How to screen crystals of two elements for a target density

Using r2SCAN in the unnamed code, we will calculate the density of 13 crystals of two elements one by one until we find one at 10.836 g/cm³, allowing a deviation of 0.300 g/cm³.

To guide the choice, the table below gives the known mean atomic mass for every candidate.

| candidate | structure | mean atomic mass (u) |
|---|---|---|
| Ti3C2 | P-3m1 | 34 |
| Al2Cu | I4/mcm | 39 |
| BiP | rock salt | 120 |
| Sc2Si | R-3m | 39 |
| Mo3Si | Cu3Au type | 79 |
| WSe | rock salt | 131 |
| CdS | wurtzite | 72 |
| GdO | P4mm | 87 |
| GaP | R-3m | 50 |
| NaI | P6_3/mmc | 75 |
| BaS | NiAs type | 85 |
| Si2Sb | antifluorite | 59 |
| TeS2 | Pnnm | 64 |

Earlier results for crystals of two elements show that those with a higher mean atomic mass mostly have a higher density. We can use this to guide the choice.

1. To start, we calculate Mo3Si and obtain 8.850 g/cm³.
2. This is too low, so a crystal with a higher mean atomic mass is taken next: GdO, with 87 u. It gives 10.714 g/cm³.

This is the crystal we were looking for, so the search is finished.